Calculations with PBE in GPAW 26.7.0 are used to determine the biaxial strain in the (0001) plane at which Mn3SnN (R-3m) has a maximum atomic spin moment of 2.602 μB, to within 0.006 μB. Calculations are available only at the following settings: 0, +0.5, +1 and +1.5 %.

A first calculation at 0 % gives a value of 2.526 μB.

Starting from an end setting, the search obtained a value below the target, so only settings on the opposite side remain under consideration. Of these, +0.5 % is taken next and gives 2.567 μB.

From a linear estimate based on the last two runs, the target should lie near +0.93 %. A run at the nearest available setting, +1 %, gives 2.604 μB.

The value falls within the tolerance, and the search stops here, having used three runs.